Dependence of the minimum direct gap of Sn2SeS (Pmn2_1) on the biaxial strain in the (010) plane

At what biaxial strain in the (010) plane does the minimum direct gap of Sn2SeS (Pmn2_1) come to 0.986 eV, within 0.010 eV? To find out, calculations were run with optB88-vdW in VASP 6.6.1. Before these calculations, the structures had been relaxed with rev-vdW-DF2. Calculations are available only at the settings -2, -1, 0, +1 and +2 %.

A first calculation at +2 % gives a value of 1.048 eV. First run: extreme setting, value too high. Only the settings on one side remain, so +1 % comes next. Result: 0.985 eV. The result falls within the tolerance, which ends the search after two runs.